This memo describes a search among 11 crystals that contain cobalt for a crystal whose density is 7.84 g/cm³, within 0.20 g/cm³. Each candidate is calculated in turn with PET-MAD-S 1.6 in UPET. The table below lists the mean atomic mass of each candidate, which is already known.

| candidate | structure | mean atomic mass (u) |
|---|---|---|
| LiCoO2 | R-3m | 24.5 |
| CoPtW2 | Pmm2 | 155.4 |
| CoSb2 | P2_1/c | 100.8 |
| CoNiSi2 | P2_1 | 43.4 |
| CoNiSi2 | Pmn2_1 | 43.4 |
| SrCo2Ge2 | I4/mmm | 70.1 |
| VCoSe4 | Cmmm | 71.0 |
| Co2NCl | P-4m2 | 41.8 |
| NbCo2 | cubic Laves | 70.3 |
| VCoSi | Pnma | 46.0 |
| CoNiAs2 | P-3m1 | 66.9 |

Earlier results for crystals that contain cobalt show that those with a higher mean atomic mass mostly have a higher density. This guides the choice of candidates.

Starting with NbCo2, the calculated density is 9.44 g/cm³.

Since the value is too high, the next choice is VCoSi, with a lower mean atomic mass of 46.0 u. The result is 6.53 g/cm³.

From the last two results, a straight line reaches the target at a mean atomic mass of roughly 56.9 u. The remaining candidate closest to this is CoNiAs2, at 66.9 u, and it gives 8.09 g/cm³.

Summary of the search: no match was found. The mean atomic mass of the wanted crystal is expected to lie between 46.0 u and 66.9 u, based on the values obtained so far and the selection rule. The untried candidates all fall outside this range. The closest computed value is 8.09 g/cm³, for CoNiAs2.